Using r2SCAN in VASP, candidates from 11 sheets that contain sulfur are calculated one after the other until one has an electron affinity within 0.050 eV of 4.825 eV. Before these calculations, all crystal structures had been relaxed with PBE+D3(BJ).

Known band gaps of the candidates, taken from earlier calculations:

| candidate | form | band gap (eV) |
|---|---|---|
| GaS | single layer | 2.873 |
| MoS2 | turned 180°, S over Mo | 1.336 |
| Ga4Te2SeS | single layer | 1.779 |
| Zr2Hf2Se3S5 | single layer | 0.934 |
| MoSeS | single layer | 1.777 |
| PtS2 | 2 layers | 0.924 |
| WS2 | parallel, S over S | 1.790 |
| HfS3 | 2 layers | 1.402 |
| ZrHf2Se3S3 | single layer | 0.965 |
| Ta2ZnS4 | single layer | 0.360 |
| GeS2 | single layer | 1.868 |

Guiding the choice: in earlier results for sheets that contain sulfur, those with a larger band gap mostly had a smaller electron affinity. The search starts with GaS, whose electron affinity comes out at 3.693 eV. With the value too low, HfS3 comes next for its smaller band gap of 1.402 eV, and it gives 4.785 eV. This is the crystal we were looking for, so the search stops here.